We look for a band gap of 0.254 eV, within 0.060 eV, among 13 crystals of space group Cm, calculating one candidate at a time with PBE in PySCF. Before these calculations, the structures had been relaxed with a different method, PBEsol. Each candidate's mean atomic mass is already available:

```
candidate    mean atomic mass (u)
Zn4Te2SeS                    78.5
Ge2SnTe3                    107.8
SnSeS                        76.6
GeSnSb4Se8                   93.6
GeSnSb4Te8                  121.4
GaAl3N4                      25.8
Ge2Bi2Te4Se                 128.1
GeSnSb4S8                    66.8
CdSnPbTe3                   136.9
Al3InAs4                     61.9
TaNb3As2P2                   83.9
Al2AsP                       40.0
HfSiC2                       57.6
```

Earlier results show a rule for crystals of space group Cm: if the mean atomic mass is higher, the band gap is mostly smaller. The choice follows this rule.

We start with GaAl3N4. Its band gap comes out as 3.576 eV.

To come down, we choose Ge2Bi2Te4Se, whose mean atomic mass is higher, at 128.1 u. Its result is 0.221 eV.

That is close enough to the target of 0.254 eV, so this crystal is the answer.